Sought is the crystal among 10 crystals of three elements with a band gap of 6.02 eV, within 0.20 eV. The band gap is calculated one candidate at a time with PBE0 in VASP. All structures had been relaxed with PBE before the values were calculated. For each candidate, the known mean atomic mass is given in the following table.

| candidate | mean atomic mass (u) |
|---|---|
| Zr3HfO8 (Pmmm) | 48 |
| Na5AgF6 (P2/m) | 28 |
| Ga2AsP (R3m) | 61 |
| HgCdTe2 (P-4m2) | 142 |
| Al3GaSe6 (R3) | 62 |
| ScGaN2 (R-3m) | 36 |
| TiSiO4 (Pmc2_1) | 23 |
| ZnPb2S3 (P-3m1) | 96 |
| HfGeO4 (P-4m2) | 53 |
| HfTiS4 (Pc) | 59 |

In choosing among the candidates, use is made of the observation that, for crystals of three elements, a higher mean atomic mass mostly goes with a smaller band gap.

The first candidate is Ga2AsP, with a band gap of 2.30 eV. Since the value is too low, TiSiO4 is calculated next for its lower mean atomic mass of 23 u. The result is 5.99 eV. The crystal sought is thus identified after two runs.